C-axis Drude plasma energy target across crystals that contain zinc

Goal: among 12 crystals that contain zinc, find one with a c-axis Drude plasma energy of 2.54 eV, within 0.30 eV. C-axis Drude plasma energy is calculated one candidate at a time with PBEsol in VASP. Earlier calculations supply volume per atom for all candidates, listed below.

| candidate | volume per atom (Å³) |
|---|---|
| LiZnGe (P6_3mc) | 15.83 |
| ZnBe (R-3m) | 10.91 |
| ZnNi (P4/mmm) | 11.50 |
| Zn2Cu3Pd (P-3m1) | 12.61 |
| Zn3Pt (P-6m2) | 14.28 |
| BaZnSi (P6_3/mmc) | 25.89 |
| Y3Zn2Cu (P4/mmm) | 21.20 |
| NbZn (P4/mmm) | 15.51 |
| Zn5Be (R32) | 13.06 |
| Y3Zn2Ag (P4/mmm) | 22.13 |
| Y3Zn2Au (P4/mmm) | 21.92 |
| Y3Zn2Pd (P4/mmm) | 21.39 |

Among crystals that contain zinc, earlier results link a larger volume per atom to a lower c-axis Drude plasma energy in most cases. The search uses this to pick the next candidate.

Run 1, NbZn: 3.56 eV.

The result is above target, so Y3Zn2Cu, with a larger volume per atom of 21.20 Å³, is next. It gives 3.09 eV.

This is too high, so a crystal with a larger volume per atom comes next: Y3Zn2Ag, whose volume per atom is 22.13 Å³. It gives 2.74 eV.

This crystal is the one the search was looking for.